Among 11 films that contain chromium, I looked for a net spin moment per atom of 1.498 μB to within 0.040 μB, calculating one candidate at a time with PBE in GPAW 26.7.0.

For each candidate, the mean nearest-neighbour distance is known from earlier calculations. Here are the values.

```
candidate,crystal structure,film,mean nearest-neighbour distance (Å)
CrSb(10-10),NiAs type,10.4 Å,2.7224
TiCrO4(010),Cmmm,6.5 Å,1.8553
LiCrSeS(11-20),R3m,7.2 Å,2.3700
CrAuO2(11-20),R-3m,7.6 Å,1.9857
TiCrS2(10-10),P-3m1,11.7 Å,2.4063
NaCr2CuSe4(11-20),–,"8 Å, Cu at the surface",2.4223
NaCr2AgSe4(11-20),–,"8 Å, Ag at the surface",2.5243
CrFeTe2(010),Imm2,17.1 Å,2.6340
NaCr2HgSe4(11-20),–,"8 Å, Hg at the surface",2.6025
CrCuS2(11-20),R3m,7.0 Å,2.2612
CrTe(10-10),NiAs type,7.2 Å,2.8160
```

Earlier results for films that contain chromium show that those with a larger mean nearest-neighbour distance mostly have a larger net spin moment per atom, and I used this to guide my choice.

I began with CrTe(10-10) and got 1.990 μB. The result is above the target, so I picked NaCr2AgSe4(11-20), whose mean nearest-neighbour distance is smaller at 2.5243 Å. It gives 0.750 μB. By a straight line through the last two points, the target should lie at a mean nearest-neighbour distance near 2.7003 Å. I chose CrSb(10-10) (2.7224 Å) and got 1.472 μB. With this, the search is over: this crystal is the one I was after.